This section searches 13 crystals of space group C2 for a crystal with a band gap of 1.3 eV, allowing a deviation of 0.2 eV. Calculations with PBEsol in GPAW 26.7.0 are carried out for one candidate after another. From earlier calculations, the formation energy is known for every candidate. The values are shown below.

| candidate | formation energy (eV/atom) |
|---|---|
| Zr2HfO6 | -3.16 |
| Fe6NiPtB8 | -0.33 |
| TiSiO4 | -2.87 |
| Ta4As3P | -0.70 |
| CdAu3P6 | -0.07 |
| Si3SO8 | -2.19 |
| Zr2Se3S | -1.02 |
| Nb4As3P | -0.84 |
| CdPb2Te3 | -0.31 |
| Ge2SnS6 | -0.28 |
| Si2GeS6 | -0.46 |
| MgZn4CdS6 | -0.89 |
| Sc2In2P3F3 | -1.68 |

For crystals of space group C2, earlier results show a general trend: where the formation energy is higher, the band gap is mostly smaller. This trend guides the choice.

The calculation for Fe6NiPtB8, the first candidate, gives 0.0 eV. Because the last result is too low, the search moves to a crystal with a lower formation energy, namely Zr2Se3S (-1.02 eV/atom). The result is 1.4 eV. Since this result is within the tolerance of the target value, the search among the candidates is complete.